Biaxial strain in the (0001) plane as a control on the density of Pt2Si3 (P6_3/mmc)

For Pt2Si3 (P6_3/mmc), the question is which biaxial strain in the (0001) plane yields a density of 9.590 g/cm³ within 0.020 g/cm³. Calculations with RPBE, carried out in VASP 6.6.1, provide the answer. No settings other than 0, +0.8, +1.6 and +2.4 % were considered in the runs.

At +1.6 %, the initial run returns 9.357 g/cm³.

The current value is too low, and the physics offers a clear guide here: stretching a crystal usually lowers its density. Following this, the search turns to 0 %, where the value is 9.579 g/cm³. With the result now inside the tolerance, the search ends. It required two runs in all.